Goal: find the pressure that brings the minimum direct gap of LaScO3 (P3m1) to 4.41 eV, give or take 0.01 eV. Method: r2SCAN, code: GPAW. We did not relax the structures again here. They come from an earlier relaxation with PBEsol. Runs are possible only at 0, 3, 6 and 12 GPa.

We start at 0 GPa and get 4.25 eV. With the first run at an end of the range and its value too low, there is just one side left to search. Next in line is 6 GPa, giving 4.41 eV. That meets the target of 4.41 eV within the tolerance, so no further runs are needed.